Point defects in crystals that contain nitrogen with a desired change in volume per atom

Using the unnamed code with r2SCAN, we screen 8 point defects in crystals that contain nitrogen one by one for a change in volume per atom of 11.0 % within 0.4 %. Each candidate's distance to the site's neighbours, taken from earlier calculations, is listed in the table.

```
candidate  crystal structure                      defect  mean distance to neighbours (Å)
Ta4NbN5                P-6m2                        5% C                            2.222
MoN                 P6_3/mmc                    6.25% Lu                            2.284
GaN              zinc blende  Cl-doped, cell of 32 atoms                            2.465
WN                   WC type                      25% Sb                            2.373
Ti2CN                   Pmmn                      25% Pb                            2.765
Ti4C3N                 Pm-3m   F-doped, cell of 32 atoms                            2.311
Si2CN4                  Aea2  Ge-doped, cell of 28 atoms                            1.649
ZrHfNbN3                Imm2                    11.1% Ta                            2.212
```

Among point defects in crystals that contain nitrogen, a larger distance to the site's neighbours has mostly gone with a larger change in volume per atom in earlier results, and this guides the search.

We start with Ti2CN with 25% Pb, whose change in volume per atom comes out as 35.4 %. To lower the result, the next candidate has a smaller distance to the site's neighbours: ZrHfNbN3 with 11.1% Ta at 2.212 Å, yielding 0.0 %. A straight line through the last two results puts the target at a distance to the site's neighbours of about 2.384 Å. Of the remaining candidates, WN with 25% Sb (2.373 Å) comes nearest and gives 10.9 %. The search stops here: this is the crystal sought.